The task is to find, among 14 crystals that contain indium, one with a density of states near the Fermi level of 0.227 states/eV per atom, to within 0.020 states/eV per atom. Each candidate needs its own PBEsol+D3(BJ) calculation in VASP 6.6.1. A separate PBEsol relaxation fixed the crystal structures before this step. You start from the known mean atomic masses of the candidates, listed below.

```
candidate    structure  mean atomic mass (u)
In3Ag2            C2/m                 112.0
In3Cu2            C2/m                  94.3
InCuAgSn        Pmn2_1                 101.2
InCu3O2           R-3m                  56.2
Al3InCu2          Fmm2                  53.8
In2TeS            R-3m                  97.3
In2SbN             R3m                  91.4
LaIn3       Cu3Au type                 120.8
InB2P3            Imm2                  38.2
In2Te             C2/m                 119.1
Ga2InSb2As        P3m1                  95.5
GaInSb2             Cm                 107.0
In2AsN            P3m1                  79.6
InBAsP            P3m1                  57.9
```

The choice follows a trend from earlier results for crystals that contain indium. Where the mean atomic mass is higher, the density of states near the Fermi level is mostly higher as well. For GaInSb2, the first candidate, you obtain 0.393 states/eV per atom. The result lies above the target. You move to a lower mean atomic mass and pick In2SbN (91.4 u), which yields 0.362 states/eV per atom. The value is too high. Next is InBAsP, whose mean atomic mass of 57.9 u is lower, and the result is 0.083 states/eV per atom. A straight line through the last two results puts the target at a mean atomic mass of about 75.2 u. Of the candidates left, In2AsN comes nearest with 79.6 u, and it gives 0.192 states/eV per atom. None of the untried candidates has a mean atomic mass between 79.6 u and 91.4 u, the range that the results and the search rule point to. The search therefore ends without a match after four runs. The closest value comes from In2AsN: 0.192 states/eV per atom.